Target: a density of 2.41 g/cm³, within 0.02 g/cm³, for CF4 (C2/c). Setting varied: pressure. Method: PET-OMat-S+D3(BJ) in UPET. The accessible settings are limited to 0, 0.5, 1 and 1.5 GPa.

Starting at 0 GPa, the value is 2.12 g/cm³. The current value is too low, and pressure raises the density. This points to 1 GPa as the next setting. It gives 2.36 g/cm³. Still short of the target after a step in the right direction. Going on to 1.5 GPa gives 2.45 g/cm³. Between 1 GPa and 1.5 GPa the result crosses 2.41 g/cm³, yet neither setting falls within tolerance. The nearer of the two is 1.5 GPa, giving 2.45 g/cm³. Interpolating linearly between them gives about 1.28 GPa for the target.